Among 11 crystals of space group C2/m, a crystal with a shear modulus of 73.1 GPa, within 5.0 GPa, is sought. The candidates are calculated individually with PET-MAD-S 1.6 in UPET 0.3.1. Values of the volume per atom, known from earlier calculations, are listed for all candidates below.

```
candidate     volume per atom (Å³)
Na6LiCuS4                    22.38
Cs2LaYZn2Te6                 37.99
Cd3Os4Si3                    14.99
Zr2HfTiN4                    11.42
Zr4Hf3N7                     11.94
Zr2Hf3N5                     11.85
Ti2NbN3                       9.95
ZrTaNbN3                     11.27
Zr2Hf2CuAu                   19.87
Mg2ZnC3N6                    10.77
WMoB8                         8.42
```

In earlier results for crystals of space group C2/m, the volume per atom and the shear modulus mostly move in opposite directions, so that a larger volume per atom tends to accompany a lower shear modulus. This informs the choice of candidate.

Calculation begins with Zr4Hf3N7, which gives 132.4 GPa.

The value lies above the target. Moving to a larger volume per atom, the next choice is Zr2Hf2CuAu (volume per atom: 19.87 Å³), with the result 43.8 GPa.

A straight line through the last two results puts the target at a volume per atom of about 17.25 Å³. Of the remaining candidates, Cd3Os4Si3 comes closest (14.99 Å³), and it gives 75.1 GPa.

With this result inside the tolerance, the crystal is identified and the search stops.